Finding the biaxial strain in the (001) plane that gives Cr3Rh (Pm-3n) the wanted strain normal to the plane

We look for the biaxial strain in the (001) plane at which Cr3Rh (Pm-3n) has a strain normal to the plane of 0.45 %, within 0.08 %, and run r2SCAN calculations in VASP to find it. We can run the calculations only at -1, -0.5, +0.5 and +1 %.

We begin with +0.5 %, which gives -0.40 %. So far the result is too low. We know that a crystal that is stretched in a plane usually gets thinner across it, so the next run uses -1 % and gives 0.85 %. Fitting a straight line to the last two runs puts the target near -0.52 %. We take -0.5 %, the closest setting, which yields 0.42 %. This meets the target of 0.45 % within the tolerance, which ends the search after three runs.